At which biaxial strain in the (001) plane does the density of Zn2SnO4 (Pbam) come to 6.087 g/cm³, within 0.008 g/cm³? This is determined here by calculations with PBE, carried out in VASP 6.6.1. Runs can be performed at -0.5, 0, +0.5 and +1 %, and at no settings in between.

Starting from −0.5 %, the first result is 6.185 g/cm³. At this point the result is too high. It is known that stretching a crystal usually lowers its density. This points the search toward +0.5 %, where the value is 6.109 g/cm³.

A straight line through the last two runs reaches the target at about +0.79 %. The nearest available setting is +1 %, which gives 6.071 g/cm³. Both neighbouring settings, +0.5 % and +1 %, miss the tolerance, although the target of 6.087 g/cm³ lies between their results. The search therefore reports +1 % as the closest, with 6.071 g/cm³. Interpolating linearly between the two results gives an estimate of about +0.79 %.